## Screening crystals of three elements for a target shear modulus

This entry searches 11 crystals of three elements for one with a shear modulus of 98.66 GPa, within 4.00 GPa. Each candidate is calculated in turn with PET-OMat-S in UPET 0.3.1.

Here are the candidates together with their volume per atom, as found in earlier calculations.

```
candidate  structure  volume per atom (Å³)
PdRuSi2         P2_1                 13.49
Ta2Co9Mo        R-3m                 11.83
MnFe2Co2        C2/m                 11.55
Ga8SbP7           Cm                 21.88
Ge2SnN4           Cc                 12.92
ZrTaSi2       P2_1/m                 16.44
KLi2Sb       Heusler                 23.48
Sc3In2N5        C2/m                 12.13
Sc5FeN6        P-3m1                 10.79
VCrBi2         P-3m1                 23.06
Zn2HgS3        I-4m2                 22.26
```

The choice here is guided by earlier results for crystals of three elements, where a larger volume per atom has mostly come with a lower shear modulus.

A first calculation for Sc5FeN6 yields a shear modulus of 142.89 GPa. That is too high, so the next candidate has a larger volume per atom: ZrTaSi2, with 16.44 Å³. It gives 99.09 GPa. That is close enough to 98.66 GPa, which makes this the crystal the search was after.